Question: at which strain along [001] under uniaxial stress does the band gap of BaCu2O2 (I4_1/amd) reach 1.82 eV, within 0.01 eV? Calculations with optB88-vdW in SIESTA answer it. Runs are available only at 0, +1, +2 and +3 %.

Starting at 0 % gives 1.73 eV.

First run: extreme setting, value too low. Remaining settings lie on one side. Run at +2 % gives 1.82 eV. This meets the target of 1.82 eV. No further runs.